The mean nearest-neighbour distance of CoNi3Si4 (Pm) depends on the biaxial strain in the (100) plane. We seek the setting that gives 2.2801 Å, within 0.0010 Å, using calculations with PET-MAD-S 1.6 in UPET. Runs may be carried out at 0, +1, +2 and +3 %, and at no other settings.

Starting at 0 %, we obtain 2.2594 Å. We know from physics that stretching a crystal usually moves its atoms apart. With the present value too low, the appropriate next setting is +1 %, and the calculation there gives 2.2656 Å.

A straight line through the last two runs reaches the target at about +3.3 %. The nearest available setting is +3 %, which gives 2.2802 Å. This value is close enough to 2.2801 Å, and the search is complete after three runs.